Finding the strain along [0001] under uniaxial stress that gives Y2ScAlO6 (R-3) a chosen transverse strain

Our task is to find the strain along [0001] under uniaxial stress for which the transverse strain of Y2ScAlO6 (R-3) comes to 0.09 %, allowing a deviation of 0.02 %. The calculations are done with PBEsol in GPAW. Runs were not possible at arbitrary settings. We could use -1.6, -0.8, +0.8 and +1.6 % and no others.

We begin at −1.6 % and obtain 0.21 %. The result so far is too high. Since a crystal that is stretched in one direction usually shrinks across it, the next setting should lie on the side that corrects this, so we ran −0.8 %, which gave 0.10 %. This result meets the target within the tolerance, so we stopped the search at this point.